This workflow searches for the pressure that brings the band gap of MgS (rock salt) to 3.03 eV (tolerance 0.01 eV). Each run is a PBE calculation in GPAW 26.7.0. The geometries used here were obtained from an earlier relaxation with PBEsol. Runs are possible at 0, 3, 6, 9 and 12 GPa and at no other setting.

Starting at 0 GPa gives a value of 2.81 eV. With the first run at the limit of the range giving too low a value, the remaining settings all lie on one side of it. Of these, 3 GPa is taken next. The result is 2.89 eV.

Drawing a straight line through the two most recent points suggests about 8.2 GPa. The closest setting that can be used is 9 GPa, yielding 3.01 eV. Since the value has moved towards the target but not reached it, 12 GPa is tried next, with a result of 3.06 eV. No setting meets the tolerance. The target of 3.03 eV lies between the results for the neighbouring settings 9 GPa and 12 GPa, but neither is close enough. The nearer is 9 GPa, at 3.01 eV. A straight line between the two results reaches the target at about 10.2 GPa.